Sought: the number of layers at which WS2 (R3m) has a band gap of 1.10 eV, within 0.05 eV. Calculated with LDA in PySCF. The structures used here were relaxed with PBE+D3(BJ) in advance. The settings open to calculation are 1, 2, 3 and 4 layers, and no others.

The first run, at 1 layer, gives 1.96 eV.

Because the first run, at the end of the range, already came out too high, the search moves to the remaining side and continues with 2 layers: 1.34 eV.

The change was in the right direction but insufficient, so 3 layers is next: 1.09 eV.

This meets the target within the tolerance. The search ends after three runs.